# Thickness of a film with (100) faces as a control on the electron affinity of K2S3 (Cmc2_1)

We search for the thickness of a film with (100) faces that brings the electron affinity of K2S3 (Cmc2_1) to 3.122 eV, with a tolerance of 0.030 eV. Each run uses r2SCAN in VASP. The calculations can be set up for the following settings and no others: 3.6, 7.2, 10.8 and 14.3 Å.

A first run at 14.3 Å returns 3.223 eV.
The first result, taken at an end of the range, was too high. This leaves only one direction open. Running with 7.2 Å gives 2.805 eV.
Since the runs at 7.2 Å and 14.3 Å bracket the target, we try 10.8 Å in between and get 3.143 eV.
The result lies within the tolerance, and the target of 3.122 eV is met after three runs.